To find a crystal with a longitudinal speed of sound of 4.61 km/s (within 0.05 km/s) among 11 crystals that contain iridium, I ran PBEsol calculations in Quantum ESPRESSO, one candidate after another.

For each candidate, the volume per atom is known from earlier work, and I've listed it below.

```json
[
  {"candidate": "TiIrAs", "structure": "half-Heusler", "volume per atom (Å³)": 16.923},
  {"candidate": "Al2CuIr", "structure": "P4/mmm", "volume per atom (Å³)": 13.112},
  {"candidate": "NiIr3", "structure": "Cu3Au type", "volume per atom (Å³)": 13.332},
  {"candidate": "NbVIr6", "structure": "Fm-3m", "volume per atom (Å³)": 14.155},
  {"candidate": "Ir2Sb", "structure": "antifluorite", "volume per atom (Å³)": 18.026},
  {"candidate": "IrMo", "structure": "Pmma", "volume per atom (Å³)": 14.493},
  {"candidate": "IrRu", "structure": "P-3m1", "volume per atom (Å³)": 13.683},
  {"candidate": "ScIr", "structure": "CsCl type", "volume per atom (Å³)": 16.204},
  {"candidate": "PtIrSi", "structure": "half-Heusler", "volume per atom (Å³)": 14.776},
  {"candidate": "PtIr", "structure": "P4/mmm", "volume per atom (Å³)": 14.507},
  {"candidate": "BaIrO3", "structure": "cubic perovskite", "volume per atom (Å³)": 12.917}
]
```

I chose candidates with one trend in mind: in earlier results for crystals that contain iridium, those with a larger volume per atom tend to have a lower longitudinal speed of sound. PtIrSi was calculated first and gave a longitudinal speed of sound of 5.02 km/s. Too high, so I moved to a crystal with a larger volume per atom, namely ScIr (16.204 Å³), which gave 4.60 km/s. So this is the crystal in question, and the search ended after two runs.